# Searching crystals of three elements for a target effective hole mass

Among 12 crystals of three elements, we seek one whose effective hole mass is 1.897 mₑ, within 0.060 mₑ. Calculations with optB88-vdW in CP2K 2026.2 check the candidates one at a time. The atom positions and cell shapes come from an earlier relaxation with PBEsol. Past calculations have worked out the band gap for each of these crystals. The table below collects them.

```json
[
  {"candidate": "Al3P2N", "structure": "Cmc2_1", "band gap (eV)": 2.08},
  {"candidate": "LiGaTe2", "structure": "I-42d", "band gap (eV)": 1.68},
  {"candidate": "Ga5As4P", "structure": "R3m", "band gap (eV)": 0.53},
  {"candidate": "MgMoN2", "structure": "P6_3/mmc", "band gap (eV)": 0.79},
  {"candidate": "Zn5SeS4", "structure": "R3m", "band gap (eV)": 1.58},
  {"candidate": "Li9P2N", "structure": "R-3m", "band gap (eV)": 1.17},
  {"candidate": "ZrSi5C6", "structure": "P3m1", "band gap (eV)": 0.72},
  {"candidate": "Li9PN2", "structure": "R-3m", "band gap (eV)": 1.18},
  {"candidate": "Al2GaAs3", "structure": "Imm2", "band gap (eV)": 1.36},
  {"candidate": "Li4TiS4", "structure": "I-42m", "band gap (eV)": 2.40},
  {"candidate": "Y3TaO7", "structure": "C222_1", "band gap (eV)": 3.59},
  {"candidate": "As2PN5", "structure": "Cm", "band gap (eV)": 1.90}
]
```

The choice follows a trend seen in earlier results for crystals of three elements. In these crystals, the effective hole mass mostly rises with the band gap. A larger band gap usually means a larger effective hole mass.

We start with Al3P2N. The result is 0.641 mₑ. That falls short. Next is Y3TaO7, whose band gap is larger at 3.59 eV. The calculation yields 1.873 mₑ. The result is within the tolerance of the target value. This crystal is the answer.